### Identifying which of the crystals of space group P-62m that contain silver meets a set density

Among 15 crystals of space group P-62m that contain silver, a crystal with a density of 9.56 g/cm³, within 0.20 g/cm³, was sought. Candidates were calculated one after another using r2SCAN in VASP.

For each candidate, the mean atomic mass was known beforehand:

```
candidate   mean atomic mass (u)
Ca3Ag3AsP2                 64.52
K5AgSe3                    60.03
YAgGe                      89.80
CaAgAs                     74.29
ScAgSi                     60.30
K5AgTe3                    76.24
YAgSi                      74.95
V3Ag2TeS6                  57.38
ScAgGe                     75.15
CaAgP                      59.64
Ca3Ag3As2P                 69.41
K5AgS3                     44.39
GaAg2                      95.15
YMgAg                      73.69
CaAgGe                     73.53
```

Earlier results for crystals of space group P-62m that contain silver showed that those with a higher mean atomic mass mostly had a higher density. This guided the choice of candidates.

The first calculation, for V3Ag2TeS6, gave 5.37 g/cm³. Being too low, the value called for a crystal with a higher mean atomic mass. YAgGe, at 89.80 u, was chosen and gave 7.23 g/cm³. Since the last result fell short of the target, GaAg2 was tried next, as its mean atomic mass of 95.15 u was higher. It gave 9.45 g/cm³. This crystal met the tolerance, and the search ended with it. In total, three runs were made.